The biaxial strain in the (001) plane that gives NaLiCl2 (P4/mmm) a chosen maximum zone-centre phonon frequency without LO shift

This entry records a search for the biaxial strain in the (001) plane at which NaLiCl2 (P4/mmm) attains a maximum zone-centre phonon frequency without LO shift of 283.8 cm⁻¹ to within 3.0 cm⁻¹, using PBE in VASP. For this question the available runs cover -4.5, -3, -1.5 and 0 % only.

The opening run is made at -3 % and comes out at 257.0 cm⁻¹. This is too low, and since a single run does not show which way to go, a second one is made at -1.5 %, giving 235.1 cm⁻¹.

Taking a straight line through the previous two runs, the target falls at about -4.8 %, and the closest setting that can be used, -4.5 %, produces 282.4 cm⁻¹. This meets the target of 283.8 cm⁻¹ within the tolerance, and the search is complete.